We searched 11 crystals that contain carbon for a longitudinal speed of sound of 6.4 km/s (within 0.1 km/s). The longitudinal speed of sound of each candidate was computed in turn with PET-OMat-S in UPET. We start from the mean atomic mass, known in advance for all candidates:

```
candidate          mean atomic mass (u)
Ta6NbC7 (Immm)                     90.2
TiNb2CN2 (P-6m2)                   45.6
Cr2Cu2C (P4/mmm)                   48.6
SnC (zinc blende)                  65.4
TaNbC (P2/m)                       95.3
Hf4CN3 (Pm-3m)                     96.0
Hf2TiCN2 (Imm2)                    74.1
MoGeSnC (Pmm2)                     74.8
Hf5CN4 (I4/m)                      96.0
HfSi5SnC5 (P3m1)                   41.5
Si6SnC (R3m)                       37.4
```

Earlier results for crystals that contain carbon show that those with a higher mean atomic mass mostly have a lower longitudinal speed of sound, and we use this to guide the choice among them.

Calculating TaNbC first, we find a longitudinal speed of sound of 5.6 km/s. The result falls short of the target, which points to a lower mean atomic mass. We therefore take MoGeSnC (74.8 u) and obtain 4.3 km/s. Against expectation, the value for MoGeSnC moved away from the target, so the mean atomic mass is only part of the picture. We continue nonetheless. Since the value is too low, the next candidate should have a lower mean atomic mass. We chose Si6SnC, with 37.4 u, and found 7.0 km/s. A linear estimate from the two latest results points to a mean atomic mass around 45.7 u, and TiNb2CN2 (45.6 u) is the nearest candidate still left. It gives 8.4 km/s. The result for TiNb2CN2 moved away from the target, against the rule of thumb, so the mean atomic mass is not all that matters here. We continue the search. Since the value is too high, the next candidate should have a higher mean atomic mass. We chose Hf2TiCN2, with 74.1 u, and found 6.5 km/s. This meets the target of 6.4 km/s within the tolerance, so the search ends with this crystal.